We want to find the biaxial strain in the (110) plane at which K2NaAlF6 (Fm-3m) has a minimum direct gap of 6.73 eV, give or take 0.01 eV. The runs use PBEsol in VASP 6.6.1. The settings available for a run are 0, +1, +2 and +3 %, and nothing in between.

Running at +1 % first, we obtain 6.93 eV.

This is too high. To find out which way the value moves, we make a second run at 0 % and get 7.02 eV.

A straight line through the last two runs reaches the target at about +3.2 %. The nearest available setting is +3 %, which gives 6.73 eV.

This is within the tolerance of the target, so the search stops here.

The table below lists every run described above, in the order they were carried out.

| strain (%) | minimum direct gap (eV) |
|---|---|
| 1 | 6.93 |
| 0 | 7.02 |
| 3 | 6.73 |